For BeS (zinc blende), which uniaxial strain along z gives a volume per atom of 13.95 Å³ within 0.03 Å³? Calculations with PBEsol in the unnamed code answer this. The run grid is fixed at -2.5, -2, -1.5, -1, -0.5, 0, +0.5, +1, +1.5 and +2 %. Points between these settings cannot be run.

First run, at 0 %: 14.16 Å³.

It is known that stretching a crystal usually gives it more volume. The value is too high, so -2.5 % is the next setting. It gives 13.80 Å³.

The last two points, joined by a straight line, hit the target near -1.46 %. Next run: -1.5 %. Result: 13.94 Å³.

The result is close enough to 13.95 Å³. The search ends here, after three runs.

Run log, in chronological order:

```
strain (%)  volume per atom (Å³)
0                          14.16
-2.5                       13.80
-1.5                       13.94
```